### Finding the strain along [010] under uniaxial stress that gives LaInO3 (Pnma) its target band gap

The question for LaInO3 (Pnma) is at which strain along [010] under uniaxial stress its band gap reaches 2.610 eV, within 0.004 eV. We answer it with PBE calculations in CP2K. Keep in mind that the calculations can only be done at -1.5, -0.75, 0, +0.75 and +1.5 %.

Starting point: 0 %, which gives 2.651 eV.

Too high so far. One run is not enough to know which way to go, so a second one at -0.75 % follows, giving 2.671 eV.

From the last two runs, a linear estimate lands at about +1.54 %. The closest setting we can use is +1.5 %. Result: 2.608 eV.

The search ends here, since this is within the tolerance. Total: three runs.